The question was at which pressure the lattice parameter a of PbS (rock salt) reaches 5.911 Å, within 0.005 Å. I answered it with r2SCAN calculations in VASP. Keep in mind that the calculations can only be done at 0, 1, 2 and 3 GPa.

First I tried 0 GPa and got 5.975 Å.
With the current value too high, and given that pressure usually shortens the lattice parameters, the sensible next step was 1 GPa. It produced 5.942 Å.
The last two runs, joined by a straight line, point to roughly 1.9 GPa. I used 2 GPa, the closest available, and it gave 5.911 Å.
Since that falls inside the tolerance, no further runs were needed. In total it took three runs.